Here the candidates are 9 crystals of space group R-3m that contain selenium, and the target is a lattice parameter a of 4.136 Å within 0.007 Å. We compute it with revPBE+D3(BJ) in CP2K for one crystal at a time. The table lists the mean atomic mass of the candidates, which is known in advance.

```
candidate  mean atomic mass (u)
Bi2Se3                    131.0
Cd2TeSe                   107.8
NaBiSe2                    97.5
CuBiSe2                   107.6
In2Se3                     93.3
AuBiSe2                   141.0
ZnPbSe2                   107.6
AgBiSe2                   118.7
InBiSe2                   120.4
```

Among crystals of space group R-3m that contain selenium, a higher mean atomic mass has so far mostly gone with a larger lattice parameter a. This guides the choice of the next candidate.

The first candidate is Cd2TeSe, and its lattice parameter a comes out as 4.086 Å. The result is below target, so InBiSe2, with a higher mean atomic mass of 120.4 u, is next. It gives 4.227 Å. The value exceeds the target. Next is AgBiSe2, with a lower mean atomic mass, namely 118.7 u. The calculation gives 4.136 Å. So this is the crystal we were looking for.